Question: at which biaxial strain in the (10-10) plane does the volume per atom of Al5Rh2 (P6_3/mmc) reach 15.32 Å³, within 0.01 Å³? Calculations with PET-MAD-S 1.6 in UPET 0.3.1 answer it. Only the following settings are available: 0, +0.5, +1 and +1.5 %.

First run: 0 %, giving 15.13 Å³.

Because stretching a crystal usually gives it more volume and the current value is too low, the next setting to try is +1 %. This yields 15.32 Å³. The target was 15.32 Å³. This result is within the tolerance, so the search ends.